We wish to determine the pressure for which YAl2InN4 (Pmmm) has a band gap of 1.037 eV, allowing a tolerance of 0.007 eV. Each trial is a calculation with PBEsol, carried out in FLEUR MaX-R8.1. The admissible settings for a run are 0, 2.5, 5 and 7.5 GPa. No other values can be treated.

The calculation at 7.5 GPa, our starting point, gives 1.081 eV. The first run was made at the extreme setting, and the value obtained is too high. Only settings on one side remain, so 2.5 GPa is taken next. It gives 0.995 eV. Drawing a straight line through the two most recent points, we expect the target at roughly 4.9 GPa. The closest setting we can use is 5 GPa. It gives 1.039 eV. This agrees with the target within the tolerance, and the search concludes.